**Tuning the mean nearest-neighbour distance of MgF2 (rutile) by biaxial strain in the (001) plane**

At which biaxial strain in the (001) plane does the mean nearest-neighbour distance of MgF2 (rutile) come to 1.99 Å, to within 0.01 Å? Calculations with PBE+D3 in SIESTA are used to find out. Runs are limited to -3.6, -2.4, -1.2 and 0 %.

The first run, at 0 %, gives 2.02 Å. The last value is too high. Because stretching a crystal usually moves its atoms apart, the search moves to -2.4 %. The result there is 1.97 Å. A straight line through the last two runs reaches the target at about -1.4 %. The nearest available setting is -1.2 %, which gives 1.99 Å. Result: -1.2 %, with 1.99 Å. The target of 1.99 Å is met after three runs.